This section seeks the biaxial strain in the (010) plane that brings the volume per atom of ZrTiSi2 (Pmn2_1) to 16.76 Å³ within 0.04 Å³, using a series of PBE calculations in the unnamed plane-wave code. The set of settings at which calculations were possible is limited to -2, -1, 0, +1 and +2 %.

At +1 %, the initial run yields 16.55 Å³.

The value obtained so far is too low. Since stretching a crystal usually gives it more volume, the next run uses +2 %, which gives 16.74 Å³. The target is thus reached within the tolerance, and the search ends here.